Finding the share of Si replaced by Ge at which Si (diamond) attains a chosen density

At what share of Si replaced by Ge does Si (diamond) reach a density of 2.235 g/cm³, within 0.100 g/cm³? I addressed this with a series of PET-OMat-S calculations in UPET 0.3.1. Calculations can be carried out only at the following settings: 0, 12.5, 50, 75 and 100 %.

I started the search at 12.5 %, which gave 2.692 g/cm³. The result is too high, but one point cannot show the direction of change, so I added a run at 50 %. This gave 3.810 g/cm³. The change was in the wrong direction. Switching to 0 %, on the other side, gave 2.284 g/cm³. The result agrees with the target within the tolerance, and the search was complete after three runs.